This memo describes a search for the share of Pb replaced by Hf at which PbO2 (rutile) has a volume per atom of 12.727 Å³, within 0.070 Å³. Each run is a calculation with PET-MAD-S 1.6 in UPET 0.3.1. The available settings are limited to 0, 25, 50, 75 and 100 %, and no runs are possible between or beyond them.

The search begins at 75 %. The result is 12.885 Å³.

This is too high, and one run alone does not show which way to go, so a second run is made at 50 %. It gives 13.263 Å³.

The last step went the wrong way, so the next run is at 100 %, on the other side. It gives 12.526 Å³.

The target of 12.727 Å³ falls between the results of neighbouring settings 75 % and 100 %. Neither of these is within the tolerance, and there is no setting in between, so the search stops here. The closer of the two is 75 %, with 12.885 Å³. On a straight line between the two results, 12.727 Å³ would be reached at about 86 %.